### Finding among crystals of space group C2 a crystal with a given effective electron mass

Which of 10 crystals of space group C2 has an effective electron mass of 0.273 mₑ, within 0.010 mₑ? The effective electron mass is calculated for one candidate at a time with r2SCAN in VASP.

For each candidate, the minimum direct gap is already known from previous calculations and is listed below.

```
candidate,minimum direct gap (eV)
Mg2ZnCd2HgTe6,1.4
Ge2Se3S,2.3
Cs2AlGaS4,3.8
Mg3Zn3Al4N8,2.7
Mg2SiSnN4,2.8
CdCu2GeSe2S2,0.4
Mg4Hg2Te4SeS,1.4
AlInHgTe2S2,1.2
MgAlInTe2S2,2.0
Sc2In2N3F3,2.4
```

The choice of candidates is guided by earlier results for crystals of space group C2: there, a larger minimum direct gap mostly comes with a larger effective electron mass. The first candidate is Mg3Zn3Al4N8, with a calculated effective electron mass of 0.245 mₑ. The last result falls short of the target, so Mg2SiSnN4 is calculated next, with a larger minimum direct gap of 2.8 eV. It gives 0.278 mₑ. With this result inside the tolerance, the crystal is identified, and the workflow stops after two runs.